The task was to determine the biaxial strain in the (001) plane that brings the effective electron mass of ZrHfTiGeO8 (I-4) to 2.677 mₑ within 0.020 mₑ. I used r2SCAN in VASP for this. Only the settings 0, +0.8, +1.6 and +2.4 % can be run, and no values in between.

I began at 0 %, which gave 2.527 mₑ. +1.6 % was tried next, because the first run, made at the end of the range of settings, gave a value that was too low and left candidates on one side only. It gave 2.640 mₑ.

Drawing a straight line through the last two results, one arrives at about +2.12 %. The closest setting available is +2.4 %, and it gave 2.723 mₑ. Neither +1.6 % nor +2.4 % gives a result within the tolerance, although these two settings are neighbours and their results lie on either side of 2.677 mₑ. Of the two, +1.6 % comes closest with 2.640 mₑ. Interpolating linearly between them would put 2.677 mₑ at about +1.96 %.